### Which of the crystals that contain molybdenum has the wanted phonon-limited resistivity at 300 K?

This example searches 10 crystals that contain molybdenum for a phonon-limited resistivity at 300 K of 4.6 μΩ cm, within 0.3 μΩ cm. Using the unnamed code with PBEsol, we calculate the candidates one by one.

The following table shows the Fermi velocity of the candidates, as found in earlier calculations.

<table>
<tr><th>candidate</th><th>mean Fermi velocity (×10⁵ m/s)</th></tr>
<tr><td>TiVIrMo (F-43m)</td><td>3.2</td></tr>
<tr><td>AlMoC2 (P-6m2)</td><td>7.7</td></tr>
<tr><td>TiMo (Cmmm)</td><td>4.6</td></tr>
<tr><td>HfMoC (P3m1)</td><td>2.2</td></tr>
<tr><td>TiMo3 (P2/m)</td><td>4.7</td></tr>
<tr><td>Pt3Mo (I4/mmm)</td><td>4.3</td></tr>
<tr><td>PtRhMo2 (Pmm2)</td><td>5.3</td></tr>
<tr><td>RuMo (R-3m)</td><td>5.7</td></tr>
<tr><td>WMoSiGe (Pmm2)</td><td>4.1</td></tr>
<tr><td>TaMo3 (P4/mmm)</td><td>6.8</td></tr>
</table>

Earlier results for crystals that contain molybdenum show that those with a higher Fermi velocity mostly have a lower phonon-limited resistivity at 300 K, and this guides the choice of candidates.

The search starts with Pt3Mo, which gives 13.7 μΩ cm. Too high. TiMo3, with a higher Fermi velocity of 4.7 ×10⁵ m/s, comes next. It yields 10.2 μΩ cm. A straight line through the last two results puts the target at a Fermi velocity of about 5.3 ×10⁵ m/s. Of the remaining candidates, PtRhMo2 comes nearest, with 5.3 ×10⁵ m/s, and gives 10.5 μΩ cm. With PtRhMo2, the value moved away from the target rather than towards it. The Fermi velocity alone does not decide the outcome, so the search goes on. Since the result lies above the target, TaMo3 comes next, with a higher Fermi velocity of 6.8 ×10⁵ m/s. Its value is 4.4 μΩ cm. Since the result lies within the tolerance of the target, this is the crystal we were searching for.